# Searching films that contain oxygen for a wanted work function

Here the search runs over crystals, not settings: 11 films that contain oxygen, each calculated in turn with PBEsol in SIESTA, until one has a work function of 5.88 eV within 0.10 eV.

The table below lists the mean nearest-neighbour distance of every candidate, taken from earlier calculations.

<table>
<tr><th>candidate</th><th>crystal structure</th><th>film</th><th>mean nearest-neighbour distance (Å)</th></tr>
<tr><td>Sr2CuO3(001)</td><td>Immm</td><td>18.8 Å</td><td>2.13</td></tr>
<tr><td>Li2CuO2(010)</td><td>Immm</td><td>3.7 Å</td><td>1.90</td></tr>
<tr><td>CrO2(100)</td><td>–</td><td>9 Å, O at the surface</td><td>1.83</td></tr>
<tr><td>MgCu2O3(010)</td><td>Pmmn</td><td>14.0 Å</td><td>1.97</td></tr>
<tr><td>Mn2CoO3(110)</td><td>–</td><td>9 Å, Co at the surface</td><td>2.03</td></tr>
<tr><td>CrAg2O2(10-10)</td><td>P-3m1</td><td>7.6 Å</td><td>2.04</td></tr>
<tr><td>Sr2CuO4(001)</td><td>I4/mmm</td><td>6.1 Å</td><td>2.11</td></tr>
<tr><td>CsO2(001)</td><td>I4/mmm</td><td>17.9 Å</td><td>1.86</td></tr>
<tr><td>CrFeNiO3(001)</td><td>–</td><td>13 Å, Cr at the surface</td><td>2.08</td></tr>
<tr><td>SrNiO2(001)</td><td>Cmcm</td><td>5.6 Å</td><td>2.02</td></tr>
<tr><td>Sr2CrO4(001)</td><td>I4/mmm</td><td>6.4 Å</td><td>2.11</td></tr>
</table>

We can use a trend from earlier results: in films that contain oxygen, a larger mean nearest-neighbour distance usually comes with a smaller work function.

Starting with Li2CuO2(010), we get a work function of 2.84 eV.

This lies below the target. A crystal with a smaller mean nearest-neighbour distance comes next, namely CrO2(100) (1.83 Å), and the result is 5.85 eV.

This is the crystal we were looking for.